Which of 13 crystals that contain gallium has a minimum direct gap of 0.328 eV, give or take 0.080 eV? To answer this, we calculate the minimum direct gap of one candidate after another, using r2SCAN in VASP. The crystal structures used here had been relaxed beforehand with PBE. We can use the mean atomic mass, which is already known for all candidates, and which the table below lists.

| candidate | structure | mean atomic mass (u) |
|---|---|---|
| Ga4SbAs2P | Pmm2 | 73 |
| GaAgO2 | P6_3/mmc | 52 |
| AlGa5P6 | Cm | 47 |
| AlGa6Sb7 | R3 | 93 |
| ScGa2N3 | P3m1 | 38 |
| AlGaS3 | R32 | 39 |
| Hf2Ga2InN5 | R-3m | 68 |
| Ga2In3P5 | I-4m2 | 64 |
| Al2GaInCd2O8 | Pm | 42 |
| ScGa3O6 | R3 | 35 |
| BaAlGaTe4 | I222 | 106 |
| GaIn2AsP2 | P3m1 | 73 |
| GaAlAs2 | R3m | 62 |

Among crystals that contain gallium, earlier results show that the minimum direct gap is mostly smaller when the mean atomic mass is higher, which gives us a sensible order in which to test the candidates.

1. We start with Ga2In3P5, whose minimum direct gap comes out as 1.165 eV.
2. Too high. A crystal with a higher mean atomic mass should bring us closer, so we try AlGa6Sb7 with 93 u, which gives 0.336 eV.

This matches the target of 0.328 eV, so the search stops after two runs.